Calculations with non-SCC DFTB+LJ in DFTB+ are used to find the thickness of a hydrogen-capped film with (110) faces at which the band gap of C (diamond) comes to 8.35 eV, within 0.06 eV. The choice of setting is confined to 3.8, 5, 6.3 and 7.5 Å, as runs cannot be performed anywhere else.

A first run was made at 5 Å, giving 8.95 eV.

As the value is too high and the direction could not yet be judged, a second run was carried out at 3.8 Å. A value of 9.63 eV was obtained.

The next run was made on the other side, at 6.3 Å, because the last step had gone the wrong way. It gave 8.61 eV.

Since the last step moved in the right direction but fell short, a run further on, at 7.5 Å, was made and gave 8.37 eV.

This agrees with the target of 8.35 eV within the tolerance. The search is therefore completed, after four runs.